The transverse speed of sound of crystals that contain manganese: a targeted search

The question addressed here is which of 11 crystals that contain manganese has a transverse speed of sound of 2.3 km/s, within 0.1 km/s. The transverse speed of sound is calculated with PET-OMat-S in UPET 0.3.1, one candidate at a time. Earlier calculations provide the volume per atom for each candidate, as given in the following table.

<table>
<tr><th>candidate</th><th>volume per atom (Å³)</th></tr>
<tr><td>MnFe2Ni5Pd4 (Pmm2)</td><td>12.79</td></tr>
<tr><td>MnFe4Ni3Pt2 (P4mm)</td><td>12.37</td></tr>
<tr><td>La2MnCoO6 (Fm-3m)</td><td>11.92</td></tr>
<tr><td>Mn3SeS2 (I-4m2)</td><td>23.67</td></tr>
<tr><td>Mn6GePb (P4/mmm)</td><td>13.18</td></tr>
<tr><td>MnNi4Pt2Ru (Pmm2)</td><td>12.83</td></tr>
<tr><td>Mn2Ir7 (P-31m)</td><td>14.13</td></tr>
<tr><td>MnCd3Te4 (P-43m)</td><td>35.02</td></tr>
<tr><td>Nb5MnGe2 (P-4m2)</td><td>16.35</td></tr>
<tr><td>MnFe7CoNi5 (P4mm)</td><td>11.15</td></tr>
<tr><td>MnAlNiAu (Pmmm)</td><td>13.95</td></tr>
</table>

Within crystals that contain manganese, earlier results show a lower transverse speed of sound mostly accompanying a larger volume per atom, which guides the selection.

The search begins with MnFe7CoNi5, which gives 3.1 km/s.

Since the value is too high, a candidate with a larger volume per atom follows, namely Nb5MnGe2 with 16.35 Å³. The calculation gives 2.9 km/s.

As the value exceeds the target, the next candidate is chosen with a larger volume per atom. This is Mn3SeS2 (23.67 Å³), which yields 2.3 km/s.

The result matches the target of 2.3 km/s, so this is the crystal that was looked for.